The task is to find, among 11 crystals that contain niobium, one with a formation energy of -2.274 eV/atom, within 0.080 eV/atom. Candidates are calculated one after another with PBEsol in GPAW 26.7.0.

The mean atomic mass of each candidate is already known and is listed below.

```json
[
  {"candidate": "Nb2InC", "structure": "P6_3/mmc", "mean atomic mass (u)": 78.2},
  {"candidate": "TiNbC", "structure": "R3m", "mean atomic mass (u)": 50.9},
  {"candidate": "TiNbGe2", "structure": "Cmmm", "mean atomic mass (u)": 71.5},
  {"candidate": "Nb2BS", "structure": "P6_3/mmc", "mean atomic mass (u)": 57.2},
  {"candidate": "TaNbSiC", "structure": "Pmm2", "mean atomic mass (u)": 78.5},
  {"candidate": "NbSbO4", "structure": "Cmmm", "mean atomic mass (u)": 46.4},
  {"candidate": "HfTaNb2C4", "structure": "I-4m2", "mean atomic mass (u)": 74.2},
  {"candidate": "TiNbCu4", "structure": "Amm2", "mean atomic mass (u)": 65.8},
  {"candidate": "Nb2WMoO10", "structure": "P-4m2", "mean atomic mass (u)": 44.7},
  {"candidate": "NbW", "structure": "Cmme", "mean atomic mass (u)": 138.4},
  {"candidate": "Nb4GaSe8", "structure": "F-43m", "mean atomic mass (u)": 82.5}
]
```

The choice is guided by earlier results for crystals that contain niobium, in which a higher mean atomic mass mostly goes with a higher formation energy.

The search begins with TaNbSiC, for which the formation energy is -0.220 eV/atom. The result lies above the target, so we pick Nb2WMoO10, whose mean atomic mass of 44.7 u is lower. Its result is -2.319 eV/atom. The result is within the tolerance, so this is the crystal we were looking for.